### The substitution energy of zinc-doped crystals: locating a crystal with a wanted value

The task is to find which of 11 zinc-doped crystals has a substitution energy of 1.10 eV, within 0.10 eV. For this, the substitution energy of one candidate after another is calculated with PBE, using the unnamed plane-wave code.

The distance to the site's neighbours of each candidate is known from earlier calculations and is listed in the following table.

| candidate | crystal structure | defect | mean distance to neighbours (Å) |
|---|---|---|---|
| Al5Mo | R-3c | Zn-doped, cell of 36 atoms | 2.801 |
| SrMn2O4 | I4_1/a | Zn-doped, cell of 28 atoms | 2.007 |
| AlGaIn2O6 | P-6m2 | Zn-doped, cell of 30 atoms | 2.145 |
| Y2AlSi2 | Immm | Zn-doped, cell of 35 atoms | 2.545 |
| TiTaAlC | P-3m1 | Zn-doped, cell of 32 atoms | 2.980 |
| AlGaB4N6 | Cm | Zn-doped, cell of 72 atoms | 1.891 |
| V3Co2NiSi3 | P3m1 | Zn-doped, cell of 36 atoms | 2.478 |
| AlCu3Ag3Sn | Pm | Zn-doped, cell of 32 atoms | 2.898 |
| CoNi4Si10 | Immm | Zn-doped, cell of 30 atoms | 2.483 |
| Li5Al4 | C2/m | Zn-doped, cell of 72 atoms | 2.903 |
| AlIn5As6 | Cm | Zn-doped, cell of 24 atoms | 2.494 |

For zinc-doped crystals, the distance to the site's neighbours and the substitution energy have mostly moved in opposite directions in earlier results: a larger distance to the site's neighbours went with a lower substitution energy. The next candidate is chosen on this basis.

1. A value of -0.13 eV is obtained for Zn-doped Li5Al4, the first candidate.
2. This result is too low, so a crystal with a smaller distance to the site's neighbours is chosen next: Zn-doped Y2AlSi2, whose distance to the site's neighbours is 2.545 Å. It gives 1.03 eV.

With this crystal the target is reached, so no further candidates need to be calculated.